### Which of the films with (110) faces reaches a given electron affinity

The runs below search 12 films with (110) faces for one whose electron affinity is 4.2 eV, allowing 0.1 eV either way. Each run covers one candidate and uses TPSS in VASP 6.6.1. The crystal structures had been relaxed with r2SCAN before these calculations were made.

Previous calculations provide the band gap of each candidate. They are summarised in the table below.

\begin{tabular}{lrrr}
\hline
candidate & crystal structure & film & band gap (eV) \\
\hline
NaI(110) & rock salt & 11.3 Å & 3.5 \\
GaAgSe2(110) & I-42d & 8.4 Å & 1.6 \\
InSb(110) & zinc blende & 11.7 Å & 0.7 \\
ZnF2(110) & rutile & 13.6 Å & 3.4 \\
H4BrN(110) & P-43m & 11.2 Å & 4.1 \\
Na2PtH6(110) & Fm-3m & 10.2 Å & 4.0 \\
InN(110) & zinc blende & 5.4 Å & 0.7 \\
ZnO(110) & zinc blende & 6.4 Å & 1.4 \\
AlP(110) & zinc blende & 17.4 Å & 1.3 \\
LiInO2(110) & I4\_1/amd & 6.1 Å & 1.8 \\
SnO2(110) & rutile & 6.8 Å & 1.4 \\
Cd2TeSe(110) & Pmn2\_1 & 8.0 Å & 1.2 \\
\hline
\end{tabular}

Among films with (110) faces, earlier results suggest that the electron affinity mostly falls as the band gap rises. The search uses this to choose the next candidate.

The search begins with LiInO2(110), which gives 3.6 eV. The last result is too low, so a crystal with a smaller band gap is next: Cd2TeSe(110), whose band gap is 1.2 eV. It gives 4.3 eV. It matches the target of 4.2 eV, so the search ends here.